### Target mean nearest-neighbour distance in crystals that contain magnesium: a candidate search

A mean nearest-neighbour distance of 1.6117 Å, with a tolerance of 0.0300 Å, is to be found among 10 crystals that contain magnesium. Each candidate is calculated separately with rev-vdW-DF2 in VASP. Values of mean atomic mass are known in advance for all candidates and are shown below.

| candidate | mean atomic mass (u) |
|---|---|
| MgSnO2 (Pm) | 43.75 |
| Mg2ZnGe3O6 (Pm) | 35.66 |
| MgSi2GeO6 (R3) | 24.91 |
| Mg2Al2Te2S3 (P-3m1) | 50.44 |
| MgPbS2 (Cm) | 73.91 |
| MgGa2H8 (P-3m1) | 15.62 |
| Mg4Pd (Ccce) | 40.73 |
| Mg2Ga2Te2S3 (P-3m1) | 59.94 |
| Mg2In2Te2S3 (P-3m1) | 69.96 |
| MgTi2GeO6 (R3) | 28.87 |

Previous results on crystals that contain magnesium were used as a guide. For these, a higher mean atomic mass has mostly been accompanied by a larger mean nearest-neighbour distance.

A first calculation for Mg2ZnGe3O6 yields 1.9397 Å.

To bring the result down, MgGa2H8 was tried, having a lower mean atomic mass of 15.62 u. It gives 1.6184 Å.

The result lies within tolerance, so this is the crystal being searched for.